Goal: among 9 crystals of three elements, find one with a band gap of 1.0 eV within 0.1 eV. The band gap is computed with r2SCAN+D4 in VASP 6.6.1 for one candidate after another. Structural relaxation was done separately, with LDA, before the calculations reported here. The table below gives the known mean atomic mass of each candidate.

```
candidate  structure  mean atomic mass (u)
GaAuTe2         P3m1                   130
Ga4AsN3         P3m1                    49
MgZnO2          P3m1                    30
MgZnO2          R-3m                    30
Na2ICl          R-3m                    52
Au2ICl          R-3m                   139
Mg2Cu3Au        R-3m                    73
GaAlN2          P3m1                    31
Ag2ICl          R-3m                    95
```

Earlier results for crystals of three elements show that those with a higher mean atomic mass mostly have a smaller band gap. This relation guides the choice among the candidates.

First run: GaAuTe2, giving 0.0 eV. Below the target, so next comes Ag2ICl, whose mean atomic mass is lower at 95 u. It gives 1.0 eV. The result meets the target value 1.0 eV, so this is the crystal I was looking for.